### Finding the biaxial strain in the (0001) plane that gives W6Mo (R-3) the wanted volume per atom

At what biaxial strain in the (0001) plane does the volume per atom of W6Mo (R-3) come to 16.73 Å³ (within 0.07 Å³)? To find out, we ran r2SCAN calculations in VASP. The available settings are 0, +1.5, +3 and +4.5 %, and no others can be run.

At +3 %, the first calculation gives 16.55 Å³.

Running +4.5 % next gives 16.89 Å³. The choice of side comes from the fact that stretching a crystal usually gives it more volume, and the value before it was too low. The search ends without a match. The target of 16.73 Å³ lies between the results for +3 % and +4.5 %, which are neighbouring settings, but neither result is within the tolerance. The closest is +4.5 % with 16.89 Å³. A straight line between the two results would reach the target at about +3.8 %.